Target: an electron affinity of 5.205 eV, with a tolerance of 0.200 eV, from a pool of 12 films that contain chlorine. We calculate candidates one by one with LDA in Quantum ESPRESSO 7.5. We already have the band gap for all candidates from earlier calculations. Here they are.

<table>
<tr><th>candidate</th><th>crystal structure</th><th>film</th><th>band gap (eV)</th></tr>
<tr><td>RbKCl2(110)</td><td>P4/mmm</td><td>12.5 Å</td><td>4.821</td></tr>
<tr><td>KAuCl4(100)</td><td>I4/mcm</td><td>3.5 Å</td><td>1.861</td></tr>
<tr><td>PbClF(100)</td><td>P4/nmm</td><td>8.0 Å</td><td>3.637</td></tr>
<tr><td>YClO(101)</td><td>P4/nmm</td><td>13.2 Å</td><td>4.171</td></tr>
<tr><td>CsICl2(11-20)</td><td>R-3m</td><td>9.0 Å</td><td>1.987</td></tr>
<tr><td>CsAgGeCl6(111)</td><td>–</td><td>11 Å, Ag at the surface</td><td>1.407</td></tr>
<tr><td>Cs2TeCl6(111)</td><td>Fm-3m</td><td>5.8 Å</td><td>2.497</td></tr>
<tr><td>Li5Br2Cl3(11-20)</td><td>R-3m</td><td>7.2 Å</td><td>4.589</td></tr>
<tr><td>CsLiGeCl6(111)</td><td>–</td><td>11 Å, Li at the surface</td><td>1.757</td></tr>
<tr><td>Zn3Hg3Cl2F10(100)</td><td>–</td><td>10 Å, Cl at the surface</td><td>0.419</td></tr>
<tr><td>K2ICl(11-20)</td><td>R-3m</td><td>9.1 Å</td><td>3.635</td></tr>
<tr><td>Cs2GeCl6(111)</td><td>Fm-3m</td><td>22.8 Å</td><td>1.954</td></tr>
</table>

The choice follows a trend seen for films that contain chlorine. Earlier results show that a larger band gap mostly comes with a smaller electron affinity.

1. The first calculation, for CsLiGeCl6(111), gives an electron affinity of 6.072 eV.
2. Too high, which points to a larger band gap. Cs2TeCl6(111), at 2.497 eV, gives 3.721 eV.
3. Drawing a line through the last two points, the target sits near a band gap of 2.030 eV. CsICl2(11-20) comes closest with 1.987 eV and gives 3.840 eV.
4. Too low. We move to a smaller band gap and take KAuCl4(100), with 1.861 eV, which gives 5.216 eV.

So this crystal is the one we were looking for.